For 10 films with (100) faces that contain oxygen, the question is which one reaches a minimum direct gap of 3.399 eV within 0.200 eV. One candidate after another is calculated with r2SCAN+D3(BJ)-ATM, using the unnamed plane-wave code. Earlier calculations give the mean nearest-neighbour distance of each candidate, as listed below.

| candidate | crystal structure | film | mean nearest-neighbour distance (Å) |
|---|---|---|---|
| Sr3Ca3Ti6S4O14(100) | – | 8 Å, S at the surface | 2.0681 |
| SrCaTi2O6(100) | – | 8 Å, O at the surface | 1.9890 |
| CaSO4(100) | Cmcm | 10.5 Å | 1.6210 |
| BiVO4(100) | I4_1/amd | 11.0 Å | 1.8044 |
| ZnAlNO(100) | Pca2_1 | 13.7 Å | 1.8340 |
| Li2MgZrO4(100) | I-4m2 | 4.2 Å | 2.0478 |
| Sr2ZnCu2S2O2(100) | I4/mmm | 7.9 Å | 2.2302 |
| Sr3Ca3Ti6Se4O14(100) | – | 8 Å, Se at the surface | 2.0863 |
| Al2O3(100) | C2/m | 17.4 Å | 1.7807 |
| ZrSO(100) | P4/nmm | 10.7 Å | 2.3042 |

Guided by earlier results for films with (100) faces that contain oxygen, in which a larger mean nearest-neighbour distance mostly came with a smaller minimum direct gap, the search picks its candidates accordingly.

Calculation begins with Li2MgZrO4(100), which gives 4.371 eV.

A larger mean nearest-neighbour distance is needed after this high result, and Sr2ZnCu2S2O2(100), at 2.2302 Å, is calculated next, giving 1.167 eV.

The last two results, on a straight line, point to a mean nearest-neighbour distance near 2.1031 Å. Among the candidates not yet calculated, Sr3Ca3Ti6Se4O14(100) (2.0863 Å) lies nearest and gives 1.185 eV.

Because the last result is too low, Sr3Ca3Ti6S4O14(100) is chosen next for its smaller mean nearest-neighbour distance, 2.0681 Å. It yields 1.691 eV.

The search ended without a match. Based on the results gathered and the rule that guided the search, the wanted crystal was expected to have a mean nearest-neighbour distance between 2.0478 Å and 2.0681 Å, yet none of the untried candidates fell within that range. The closest result was that of Li2MgZrO4(100), at 4.371 eV.